Calculations with rVV10 in the unnamed plane-wave code are used to find the strain along [0001] under uniaxial stress at which Mo2Te3Se (P3m1) has a volume per atom of 25.606 Å³, within 0.040 Å³. Only the settings -2, -1, 0, +1 and +2 % are available for runs.

At 0 %, a value of 25.181 Å³ is obtained in the first run. The value obtained so far is too low. Since stretching a crystal usually gives it more volume, +2 % was run next, and 25.603 Å³ was obtained. With this, 25.606 Å³ is reached within the tolerance, and no further setting is tried.